### Searching crystals of space group Immm for a target effective electron mass

Calculations with FLEUR at the PBE level are applied to 10 crystals of space group Immm, one at a time, to find a crystal whose effective electron mass is 0.419 mₑ within 0.009 mₑ. The structures had been optimised beforehand with PBEsol, a different method from that of the present calculations.

The minimum direct gap of each candidate is known from earlier calculations and is listed in the following table.

| candidate | minimum direct gap (eV) |
|---|---|
| Li2AgCl3 | 3.7 |
| SiSn3O8 | 1.5 |
| Mg3Cd2O5 | 2.0 |
| Li5BrCl4 | 5.7 |
| Mg2ZnO3 | 3.6 |
| KAg2Cl3 | 1.7 |
| Y2InN3 | 1.6 |
| KNa2Cl3 | 5.0 |
| Mg2SnS3 | 1.1 |
| Y2Ga3N5 | 0.4 |

Among crystals of space group Immm, earlier results indicate that a larger minimum direct gap mostly goes together with a larger effective electron mass, which served as a guide in selecting the next candidate. The first calculation, for Y2Ga3N5, returns 0.079 mₑ. Too low a result leads next to Li5BrCl4, whose minimum direct gap of 5.7 eV is larger, and the calculation gives 0.446 mₑ. On a linear estimate from the two latest results, the target corresponds to a minimum direct gap of roughly 5.3 eV, so KNa2Cl3 (5.0 eV), the closest of those left, is calculated next and yields 0.421 mₑ. This value matches the target of 0.419 mₑ within the tolerance, so this crystal is the one sought.